**Pressure as a route to a target density in Ca (fcc)**

Which pressure gives Ca (fcc) a density of 1.81 g/cm³, within 0.02 g/cm³, is determined here by calculations with PBEsol in VASP. Runs could be performed at 0, 1, 2 and 4 GPa and at no other settings.

The first run, at 0 GPa, gives 1.64 g/cm³. The value so far was too low. Since pressure raises the density, the next run moved to 2 GPa, which gave 1.81 g/cm³. Since this is within the tolerance of the target value, the search was complete after two runs.